Our target is a band gap of 1.779 eV, with a tolerance of 0.100 eV, somewhere among 9 crystals that contain gallium. We calculate the candidates one by one with r2SCAN in VASP. Before these calculations, the structures had been relaxed with PBEsol.

Each candidate's mean atomic mass is known in advance. The values are:

| candidate | structure | mean atomic mass (u) |
|---|---|---|
| LaGa2 | P6/mmm | 93 |
| Ga2O3 | R-3c | 37 |
| Ga5CuSe8 | P-42m | 75 |
| Ga4AsPN2 | P2_1 | 52 |
| YAlGa2N4 | P-42m | 39 |
| LiGa2Ru | Heusler | 62 |
| Ga3InAsP3 | Cm | 61 |
| Al2GaInO6 | P-6m2 | 33 |
| Al6Ga4In2As3P9 | P1 | 49 |

For crystals that contain gallium, earlier results suggest that the band gap is mostly smaller when the mean atomic mass is higher. The choice of candidates follows this trend.

For the first candidate, Ga3InAsP3, the calculation gives 1.252 eV.

The result is below the target. We move to a crystal with a lower mean atomic mass, Al6Ga4In2As3P9 at 49 u, and obtain 1.653 eV.

From a straight line through the last two points, the target should lie near a mean atomic mass of 45 u. Among the remaining candidates, YAlGa2N4 (39 u) is closest, and it yields 1.938 eV.

For a target of 1.779 eV, the results so far and the search rule place the required mean atomic mass between 39 u and 49 u. None of the candidates not yet tried has a mean atomic mass in that window, so the search ends without a match after three runs. The best result was 1.653 eV, found for Al6Ga4In2As3P9.